**Biaxial strain in the (11-20) plane as a control on the volume per atom of Cd2Hg2SeS3 (P3m1)**

This section traces a search for the biaxial strain in the (11-20) plane at which the volume per atom of Cd2Hg2SeS3 (P3m1) equals 26.326 Å³, within 0.020 Å³, based on r2SCAN calculations performed in VASP. Calculations are available only at the following settings: -1.5, -1, -0.5 and 0 %.

The first run, at 0 %, gives 26.657 Å³. The current value is too high, and the physics offers a clear guide here: stretching a crystal usually gives it more volume. Following this, the search turns to -0.5 %, where the value is 26.546 Å³.

The last two runs, joined by a straight line, point to roughly -1.49 %. At -1.5 %, the closest setting available, the value is 26.327 Å³. With the result now inside the tolerance, the search ends. It required three runs in all.

For reference, all of these runs are collected in the following table in the order they were made.

| strain (%) | volume per atom (Å³) |
|---|---|
| 0 | 26.657 |
| -0.5 | 26.546 |
| -1.5 | 26.327 |